## Reaching a target minimum direct gap in ScAlO3 (R3c) through the strain along [0001] under uniaxial stress

The task is to find the strain along [0001] under uniaxial stress that gives ScAlO3 (R3c) a minimum direct gap of 4.726 eV within 0.003 eV. Each run is an RPBE calculation in SIESTA 5.4.2. Calculations can only be done at -3.6, -2.4, -1.2 and 0 %.

At −1.2 %, the first calculation gives 4.719 eV. The result lies below the target, so a second point is needed to find the direction. At −2.4 % the value is 4.673 eV. This step took the value away from the target, so the next setting is 0 %, in the other direction. It gives 4.726 eV. That is within the tolerance, so the search stops here.

All runs mentioned so far are collected below in the order they were run.

| strain (%) | minimum direct gap (eV) |
|---|---|
| −1.2 | 4.719 |
| −2.4 | 4.673 |
| 0 | 4.726 |